At what biaxial strain in the (001) plane does the density of ZrHfO4 (Pmmn) come to 7.91 g/cm³ (within 0.01 g/cm³)? To find out, we ran MACE-MPA-0 calculations in MACE. Only a fixed set of settings is available for runs, namely 0, +0.8, +1.6 and +2.4 %.

We start at 0 % and get 8.01 g/cm³. Running +0.8 % next gives 7.91 g/cm³. The choice of side comes from the fact that stretching a crystal usually lowers its density, and the value before it was too high. This is close enough to the target of 7.91 g/cm³, which ends the search after two runs.